Choosing the biaxial strain in the (0001) plane that gives Al3In5P4N4 (P3m1) a wanted mean nearest-neighbour distance

For Al3In5P4N4 (P3m1), where does the mean nearest-neighbour distance hit 2.201 Å, to within 0.001 Å, as we vary the biaxial strain in the (0001) plane? We find out with PET-OMAD-S+D3(BJ) in UPET. We're limited here, because the only settings available for a run are 0, +1, +2 and +3 %.

Beginning at +2 %, the result is 2.196 Å.

The value so far is too low, and since stretching a crystal usually moves its atoms apart, the next setting to try is +3 %, which gives 2.201 Å. That result is within the tolerance, and the search ends.